The aim was to find the pressure at which TiPtGe (half-Heusler) has a volume per atom of 16.453 Å³, to within 0.090 Å³, using PBEsol calculations in VASP. Calculations are available only at 0, 3, 6 and 12 GPa, so the answer is limited to these settings.

At 0 GPa, the starting point, the result is 17.276 Å³. So far the result is too high. Because pressure lowers the volume per atom, the search continued with 3 GPa and obtained 16.981 Å³.

From a straight line through the two latest points, the target should lie at about 8.4 GPa. The closest setting, 6 GPa, gives 16.714 Å³. Since the value moved toward the target without reaching it, we went on to 12 GPa, which yields 16.239 Å³. The neighbouring settings 6 GPa and 12 GPa bracket the target of 16.453 Å³, but both results fall outside the tolerance, and the search stops without a match. The nearest result is 16.239 Å³ at 12 GPa. Joining the two results by a straight line gives about 9.3 GPa for the target.